The task is to find the biaxial strain in the (001) plane at which the volume per atom of CaMoO4 (I4_1/a) reaches 12.725 Å³, within 0.020 Å³. This is answered by calculations with PBEsol in the unnamed plane-wave code. Runs are possible at -1.5, -1, -0.5 and 0 %, and at no intermediate or other setting.

At -1.5 %, the first calculation yields 12.532 Å³. The current value is too low. It is known that stretching a crystal usually gives it more volume, so the search continues with -1 %, which yields 12.607 Å³. A linear estimate from the last two results places the target at about -0.21 %. The closest setting available, 0 %, gives 12.761 Å³. Since the results at -1 % and 0 % enclose the target, -0.5 % is chosen next, between the two. The result is 12.683 Å³. No available setting meets the target of 12.725 Å³. The neighbouring settings -0.5 % and 0 % bracket it, yet both results fall outside the tolerance. The nearest is 0 %, at 12.761 Å³, and linear interpolation between the two places the target at about -0.23 %.

For reference, all runs are collected in the following table in the sequence in which they were made.

\begin{tabular}{lr}
\hline
strain (\%) & volume per atom (Å³) \\
\hline
-1.5 & 12.532 \\
-1 & 12.607 \\
0 & 12.761 \\
-0.5 & 12.683 \\
\hline
\end{tabular}